Adjustment of biaxial strain in the (0001) plane to reach a set effective electron mass for ZrSiC2 (P6_3mc)

This search determined the biaxial strain in the (0001) plane at which the effective electron mass of ZrSiC2 (P6_3mc) equalled 0.500 mₑ within 0.004 mₑ, using PBE in VASP. Before these calculations, all structures had been relaxed using PBEsol. The runs were restricted to the following settings: -2.4, -1.2, 0, +1.2 and +2.4 %.

At 0 %, the starting point, the result was 0.475 mₑ. The result fell short of the target, but one run alone did not indicate the direction. A second run at +2.4 % gave 0.531 mₑ. A straight line through the last two runs reached the target at about +1.1 %. The nearest available setting, +1.2 %, gave 0.502 mₑ. With this value inside the tolerance, the search was complete after three runs.